**Which of the crystals of space group P4/mmm has the desired net spin moment per atom?**

Among 9 crystals of space group P4/mmm, I looked for one with a net spin moment per atom of 0.26 μB (within 0.03 μB), calculating candidates one by one with PBEsol in SIESTA. The table below gives the density of states near the Fermi level of the candidates, taken from earlier calculations.

| candidate | DOS within 0.2 eV of the Fermi level (states/eV per atom) |
|---|---|
| TiCrCN | 0.680 |
| MnCo | 1.148 |
| FeNi6Pt | 1.218 |
| ZrCrCN | 0.447 |
| Sr2HfCrO6 | 0.377 |
| Co3PdPt2 | 1.157 |
| FePd | 0.646 |
| HfCrCN | 0.439 |
| La2HfMnO6 | 0.386 |

The choice of the next candidate is guided by earlier results for crystals of space group P4/mmm, in which a higher density of states near the Fermi level mostly coincided with a larger net spin moment per atom.

1. The calculation for Sr2HfCrO6, the first candidate, gives 0.20 μB.
2. Too low, so ZrCrCN was next, as its density of states near the Fermi level of 0.447 states/eV per atom is higher. The result was 0.54 μB.
3. Draw a straight line through the last two points. It reaches the target at a density of states near the Fermi level of roughly 0.389 states/eV per atom. La2HfMnO6, at 0.386 states/eV per atom, is the closest match left. It gives 0.27 μB.

This crystal is therefore the one that was sought.